Finding the number of layers that gives AuBr (P4_2/ncm) a chosen electron affinity

At what number of layers does the electron affinity of AuBr (P4_2/ncm) reach 3.48 eV, within 0.03 eV? We answer this with calculations using LDA in GPAW 26.7.0 with local orbitals. The structures were not relaxed with the same method: that step was done earlier with r2SCAN+D3(BJ). Only the following settings are available for runs: 1, 2, 3 and 4 layers.

The run at 4 layers comes first and gives 3.71 eV. The result at the extreme setting exceeds the target, which leaves settings on a single side. Of these, 2 layers is the next to run, and it returns 3.50 eV. We have reached the target of 3.48 eV within the tolerance, which ends the search.